# Mean nearest-neighbour distance as a selection criterion within crystals of four elements

We searched 14 crystals of four elements for one with a mean nearest-neighbour distance of 1.666 Å, to within 0.040 Å. Candidates were calculated one after the other with PBEsol in the unnamed plane-wave code. The mean atomic mass of every candidate is known in advance and is listed below.

| candidate | mean atomic mass (u) |
|---|---|
| ZrHf2TiO8 (Immm) | 52.0 |
| TaNb2VC4 (I-4m2) | 58.2 |
| LuInSi2O7 (C2) | 41.6 |
| Gd3YSc4O12 (Pm) | 46.6 |
| La2ZnPd2Sn (Pc) | 112.5 |
| Sr2HfTaO6 (P4/mmm) | 63.1 |
| Ge2Pb2Te3Se (Pmmm) | 127.7 |
| Y2ScInN4 (R3m) | 49.2 |
| InAg4Sn2Sb (I4/mmm) | 113.2 |
| Ti4In2BO (P-3m1) | 56.0 |
| Sr2CrHgS4 (P4/mmm) | 69.5 |
| LaNi2SiBi (I4mm) | 98.7 |
| Zr3Ta2CN4 (I4/mmm) | 70.4 |
| ScAlB2N4 (Pm) | 18.7 |

Among crystals of four elements, a higher mean atomic mass mostly goes with a larger mean nearest-neighbour distance, according to earlier results. This guides which candidate to try next.

1. Starting with La2ZnPd2Sn, we obtain a mean nearest-neighbour distance of 2.712 Å.
2. The value lies above the target. A crystal with a lower mean atomic mass is therefore next: ScAlB2N4, whose mean atomic mass is 18.7 u. It gives 1.675 Å.

That matches the target of 1.666 Å, so this is the crystal sought, found after two runs.